Objective: one of 8 crystals of three elements with a band gap of 1.8 eV, to within 0.1 eV. Method: B3LYP in the unnamed code, one candidate per run. Crystal structures were relaxed beforehand with PBE+D3(BJ).

Prior values of mean atomic mass for every candidate are given in the table below.

| candidate | mean atomic mass (u) |
|---|---|
| ZnSn3O4 (Pmm2) | 60.7 |
| ZnSn3O4 (Fmm2) | 60.7 |
| InCuCl4 (P2/m) | 53.4 |
| ZnSn3O4 (P-1) | 60.7 |
| GaAuF4 (Cmmm) | 57.1 |
| InAuF4 (Cmmm) | 64.6 |
| ScAuF4 (Cmmm) | 53.0 |
| WTeSe (R3m) | 130.1 |

Candidates are ordered using a trend found earlier for crystals of three elements, in which a higher mean atomic mass mostly goes with a smaller band gap.

1. The search starts with ZnSn3O4 (Fmm2): 2.4 eV.
2. This is above the target, so the next candidate has a higher mean atomic mass: InAuF4, with a mean atomic mass of 64.6 u. It gives 1.8 eV.

This is the crystal that was sought, and the search ends.